### Finding the share of Si replaced by Ge that gives SiO2 (P4_12_12) a chosen shear modulus

Our question concerns SiO2 (P4_12_12): which share of Si replaced by Ge yields a shear modulus of 31.41 GPa within 0.60 GPa? We proceed by running PBEsol calculations in the unnamed code. Calculations are available only at 0, 25, 50, 75 and 100 %, so the answer has to be one of these settings.

The search opens with a run at 25 %, which gives 33.19 GPa. Too high so far. Since one run alone does not show which way to go, a second one follows at 75 %, yielding 26.34 GPa. Since the target falls between the values at 25 % and 75 %, we try 50 %, which lies in between, and obtain 30.14 GPa. The results for the adjacent settings 25 % and 50 % straddle 31.41 GPa, and neither is close enough. Of the two, 50 % is nearer, giving 30.14 GPa. Drawing a straight line between the two results, one would expect to reach the target at about 40 %.